### Screening crystals that contain selenium for a given band gap

Which of 8 crystals that contain selenium has a band gap of 2.665 eV, within 0.040 eV? The band gap is calculated for one candidate at a time with MS2 in VASP. A relaxation with PBEsol preceded these calculations and fixed the structures.

The candidates and their known mean atomic masses are as follows.

| candidate | structure | mean atomic mass (u) |
|---|---|---|
| AlHSe2 | Pnma | 46.48 |
| LiIn2CuSe4 | I-4 | 77.00 |
| Na2Ag2TeSe | P4mm | 78.05 |
| P2Se5 | Fdd2 | 65.26 |
| ZnCd4Se5 | Cm | 90.99 |
| HgSe | P3_121 | 139.78 |
| Hg5TeSe2S2 | R3m | 135.26 |
| MnHgTeSe | P3m1 | 115.52 |

The choice of candidate follows a pattern seen earlier for crystals that contain selenium. Where the mean atomic mass is higher, the band gap is mostly smaller. The calculation for HgSe, the first candidate, gives 0.000 eV. Too low. The next candidate should have a lower mean atomic mass, so we take AlHSe2 (46.48 u). Its result is 2.676 eV. With a value this close to the target of 2.665 eV, this crystal is the answer, found after two runs.